### Locating the strain along [001] under uniaxial stress that yields a desired transverse strain for Si (diamond)

Using DFTB+ with SCC-DFTB, we search for the strain along [001] under uniaxial stress that brings the transverse strain of Si (diamond) to -0.325 % within 0.060 %. Runs can be carried out only at -2, -1, +1 and +2 %, with no intermediate settings.

A first calculation at -2 % returns 0.612 %. -1 % is chosen next because the value is too high and a crystal that is stretched in one direction usually shrinks across it. This run gives 0.302 %.

Linear estimation from the two latest runs gives about +1.0 %. The nearest available setting is +1 %, which returns -0.295 %. This lies within the tolerance, and the search ends after three runs.